This search looks for the biaxial strain in the (0001) plane at which the minimum direct gap of MgTe (wurtzite) comes to 2.40 eV, within 0.02 eV, using PBEsol in SIESTA. Only the settings -1, 0, +1 and +2 % are available for runs.

We start at 0 % and obtain 2.45 eV.

Too high, and with only one run the right direction is unclear, so we probe -1 %, which returns 2.48 eV.

A straight line through the last two runs reaches the target at about +1.7 %. The nearest available setting is +2 %, which gives 2.20 eV.

Between 0 % and +2 % the result crosses the target, so we run at +1 % and get 2.33 eV.

The target of 2.40 eV lies between the results for 0 % and +1 %, which are neighbouring settings, but neither result falls within the tolerance. The closest is 0 %, with 2.45 eV. A straight line between the two results reaches the target at about +0.4 %.